At which pressure does the density of WMoP2Br2 (P-6m2) reach 8.11 g/cm³, within 0.02 g/cm³? Calculations with PBE+D3(BJ) in VASP 6.6.1 answer this. We can run at 0, 1, 2 and 4 GPa and at no other setting.

First result: 7.84 g/cm³, at 1 GPa. So far the result is too low, and pressure raises the density. The search therefore moves to 4 GPa, with 8.11 g/cm³. The target, 8.11 g/cm³, is met within tolerance, and the search ends.